Which of 9 crystals that contain magnesium has a Debye temperature of 308.1 K, within 10.0 K? To answer this, the Debye temperature of one candidate after another is calculated with PBEsol in VASP. For each candidate, the mean nearest-neighbour distance has been computed before. The following table lists these values.

```
candidate              mean nearest-neighbour distance (Å)
Mg2Ag (I4/mmm)                                       2.826
MgZn2CdS4 (Pm)                                       2.361
Mg3ZnSiGeO8 (P3m1)                                   1.807
CaMg3H8 (Immm)                                       1.957
MgAgSn (half-Heusler)                                2.789
MgZn2Cd3S6 (C2)                                      2.409
MgZnCd2S4 (R3m)                                      2.419
Mg4CdSe4S (Imm2)                                     2.543
Mg3Zn3TeSe5 (P31m)                                   2.492
```

Among crystals that contain magnesium, a larger mean nearest-neighbour distance has mostly gone together with a lower Debye temperature in earlier results, and the search uses this as a guide. We begin with MgZn2Cd3S6, for which the calculation gives 267.6 K. To raise the value toward the target, we move to a smaller mean nearest-neighbour distance with MgZn2CdS4, whose mean nearest-neighbour distance is 2.361 Å. Its result is 299.9 K. That value is close enough to the target of 308.1 K, so this crystal is the one sought.